Target for this series: a lattice parameter a of 4.3392 Å for FeSi (P2_13), within 0.0040 Å, by adjusting the pressure. Calculations are done with PBEsol in VASP. Only the settings 0, 4, 8, 12 and 16 GPa were available for the calculations.

The initial run at 0 GPa returned 4.4060 Å. Since the value so far is too high and pressure usually shortens the lattice parameters, the search continued with 8 GPa. This run gave 4.3608 Å. The last two results, joined by a straight line, indicate roughly 11.8 GPa. At 12 GPa, the closest setting, the result was 4.3406 Å. The target is thus met within the tolerance, and the search concludes.